Matching a required mean nearest-neighbour distance within crystals of space group Cm

Which of 12 crystals of space group Cm has a mean nearest-neighbour distance of 2.67 Å, to within 0.03 Å? Each candidate is calculated in turn with SevenNet-l3i5 in SevenNet. The candidates are listed below with their mean atomic mass, which is already known.

| candidate | mean atomic mass (u) |
|---|---|
| Cd4Te3Se | 113.93 |
| Y2TaPO8 | 43.14 |
| Al3In2CuO8 | 35.87 |
| MgCoCu2O4 | 34.29 |
| Ge3Sn5 | 101.43 |
| Hf3Nb4C3N4 | 71.37 |
| TaNb2CO2 | 68.46 |
| ZrSi5Ge6 | 55.62 |
| TaNbAl2O8 | 37.98 |
| BiSb5As6 | 105.61 |
| Cr5Te5S3 | 76.47 |
| Cd3HgTe2S2 | 107.14 |

For crystals of space group Cm, previous results suggest that the mean nearest-neighbour distance is mostly larger when the mean atomic mass is higher, and the candidates are chosen with this in mind. Starting with Y2TaPO8, the result is 1.89 Å. The result falls short of the target, so a crystal with a higher mean atomic mass is needed. Cd4Te3Se, with 113.93 u, gives 2.79 Å. A linear estimate from the last two results points to a mean atomic mass of roughly 104.49 u. The closest remaining candidate is BiSb5As6, at 105.61 u, which gives 2.68 Å. This is the crystal being sought, so the search ends here.